Aim: find the biaxial strain in the (001) plane at which KNaNiF4 (I4mm) has a strain normal to the plane of 1.510 % (tolerance 0.100 %). Method: PBEsol, run in VASP. Calculations are limited to the settings -2.4, -1.2, +1.2 and +2.4 %.

Began at -1.2 % and got 0.746 %. As the value is too low and a crystal that is stretched in a plane usually gets thinner across it, the search moves to -2.4 %. This gives 1.528 %. The run at -2.4 %, with 1.528 %, is close enough to 1.510 %. Total: two runs. For exactly 1.510 %, interpolation between the runs gives a setting of about -2.37 %.